Screening films that contain nitrogen by density of states near the Fermi level

The task is to find which of 10 films that contain nitrogen has a density of states near the Fermi level of 0.29 states/eV per atom, to within 0.02 states/eV per atom. Calculations with PBEsol in VASP give the density of states near the Fermi level of one candidate at a time.

Earlier calculations supply the mean nearest-neighbour distance for all candidates, and the table below lists them.

```
candidate      crystal structure    film  mean nearest-neighbour distance (Å)
GdN(001)               rock salt   9.8 Å                                 2.34
HfWN2(11-20)               P-6m2   7.3 Å                                 2.11
YSc2N3(110)               I4/mmm   9.3 Å                                 2.21
Ti2Mo2CN(100)              I-4m2   8.4 Å                                 2.01
HfN(110)               rock salt   4.8 Å                                 2.19
Zr2Hf3N5(010)               Immm   6.8 Å                                 2.19
WMoN2(100)                  Imm2   8.5 Å                                 2.11
AlBAsN(010)                   Cm   3.9 Å                                 1.67
MgTaN2(110)               P4/mmm   8.7 Å                                 2.11
Zr2TaC2N(001)             I4/mmm  20.5 Å                                 2.20
```

The search draws on a trend among films that contain nitrogen: in earlier results, those with a larger mean nearest-neighbour distance mostly show a lower density of states near the Fermi level.

First in line is Zr2Hf3N5(010), with a calculated density of states near the Fermi level of 0.41 states/eV per atom. The value lies above the target, and YSc2N3(110), with a larger mean nearest-neighbour distance of 2.21 Å, comes next. The calculation yields 0.02 states/eV per atom. Since the value is too low, the search moves to Zr2TaC2N(001), whose mean nearest-neighbour distance is smaller at 2.20 Å. Its result is 0.29 states/eV per atom. This matches the target of 0.29 states/eV per atom, and the search stops after three runs.